Here we search 12 crystals that contain gallium for a band gap of 1.3 eV. The tolerance is 0.1 eV. We calculate one candidate after the other with mBEEF in VASP. Earlier calculations give the formation energy of each candidate. Here they are.

```
candidate,formation energy (eV/atom)
GaAlP2 (P-4m2),-0.61
LiGaSeS (I2_12_12_1),-1.10
GaAgHg2Te4 (I-42m),-0.31
GaAlP2 (I-42d),-0.62
Al2GaAsP2 (Imm2),-0.64
ScGaIn2N4 (R3m),-0.40
GdGaO3 (cubic perovskite),-2.69
GaAuSnS4 (I-4),-0.40
GaAg2BSe4 (I-4),-0.29
LiGaS2 (I-42d),-1.19
GaAgO2 (R-3m),-1.43
LiGaSe2 (I-42d),-1.02
```

Earlier results give us a rule of thumb for crystals that contain gallium. When the formation energy is higher, the band gap is mostly smaller. This guides which candidate we try.

We begin with ScGaIn2N4 and get 1.6 eV. That is too high. So next we pick a crystal with a higher formation energy: GaAg2BSe4, at -0.29 eV/atom. It gives 1.3 eV. This is the crystal we were looking for.